Dependence of the mean nearest-neighbour distance of Mg2ZnO3 (P-3m1) on strain along [0001] under uniaxial stress

The aim is to find the strain along [0001] under uniaxial stress at which the mean nearest-neighbour distance of Mg2ZnO3 (P-3m1) reaches 2.141 Å, within 0.001 Å. This is determined by calculations with PBE in VASP 6.6.1. Calculations can be carried out only at the following settings: 0, +1, +2 and +3 %.

A first calculation at +1 % gives a value of 2.132 Å. At this stage the result was too low. It is known that stretching a crystal usually moves its atoms apart. Accordingly, the search moved to +3 %, where the calculated value was 2.141 Å. This result lies within the tolerance, and the search ended.